My question here is simple: what biaxial strain in the (001) plane brings the band gap of SrO2 (Cmcm) to 2.976 eV, give or take 0.009 eV? To find out, I ran r2SCAN calculations in the unnamed plane-wave code. The settings available to me were limited to -1, 0, +1 and +2 %.

At -1 %, the result is 3.039 eV. At the edge of the available range, the first setting gives a value above the target. The search is thus restricted to one side. Setting +1 % is tried next and yields 2.955 eV. Since -1 % and +1 % bracket the target, the next run is at 0 %, in between. It gives 3.000 eV. Here the search comes up empty. The results for 0 % and +1 %, two neighbouring settings, lie on either side of the target of 2.976 eV, but both fall outside the tolerance. +1 % is the closer, giving 2.955 eV, and a straight line between the two reaches the target near +0.5 %.